The aim was to find, among 11 crystals of space group R3m that contain selenium, a crystal with a volume per atom of 29.4 Å³ within 0.5 Å³. Calculations used WC in SIESTA, one candidate after another. The table gives the mean atomic mass, known beforehand for all candidates.

```
candidate,mean atomic mass (u)
ZnCdSe2,83.9
Zn3Be2Se2S3,46.8
MgSnTeSe,87.4
ZnCdTeSe,96.1
ZrHfSeC,90.2
Mg2TeSe,63.8
Mg2Zn3Se2S3,49.9
ZnPbSeS,95.9
CuSbSeO,70.1
ZnAlSbSe,73.3
ZnCd4Te4Se,110.4
```

The choice of candidates followed a trend from earlier results for crystals of space group R3m that contain selenium. In these, the mean atomic mass and the volume per atom mostly rise together. The first calculation, for Zn3Be2Se2S3, gives 18.7 Å³. The value is too low. The next candidate, ZnCdTeSe, has a higher mean atomic mass of 96.1 u and gives 28.5 Å³. The result falls short of the target. ZnCd4Te4Se, with its higher mean atomic mass of 110.4 u, gives 31.4 Å³. The search ended without a match. From the results so far and the search rule, the wanted crystal should have a mean atomic mass between 96.1 u and 110.4 u. None of the untried candidates lies in this range. The closest result was that of ZnCdTeSe, with 28.5 Å³.